Tuning the transverse strain of Si2GeO6 (C2) by strain along [001] under uniaxial stress

We search for the strain along [001] under uniaxial stress that brings the transverse strain of Si2GeO6 (C2) to 0.224 % ± 0.030 %, using PBEsol in VASP. Only -1.6, -0.8, +0.8 and +1.6 % can be used as settings for the runs.

Starting from +1.6 % gives -0.263 %. The value so far is too low. Since a crystal that is stretched in one direction usually shrinks across it, the next run uses -0.8 %, which gives 0.218 %. That matches the target of 0.224 % within the tolerance, and the search stops here.